Using SIESTA with PBE, I searched for the pressure at which the volume per atom of Nb4AlC3 (P6_3/mmc) comes to 12.851 Å³, within 0.020 Å³. Calculations were possible at 0, 2, 4 and 8 GPa, and at no other settings.

First run at 0 GPa: 13.088 Å³.
The value so far is too high. Since pressure lowers the volume per atom, the next run goes to 2 GPa, which gives 12.968 Å³.
The last two runs, joined by a straight line, hit the target at roughly 3.9 GPa. 4 GPa is the nearest setting I can use, and it gives 12.856 Å³.
That is within the tolerance, so the search stops here.